For AlCuIr (C2/m), the pressure giving a volume per atom of 13.23 Å³ (within 0.03 Å³) is determined by PET-MAD-S 1.6 calculations in UPET. Only the settings 0, 2, 4 and 8 GPa are accessible to the calculations.

A first run at 4 GPa gives 12.94 Å³.

The value so far is too low. Since pressure lowers the volume per atom, the next setting is 0 GPa, which gives 13.21 Å³. This is within tolerance of the target, 13.23 Å³, and the search ends after two runs.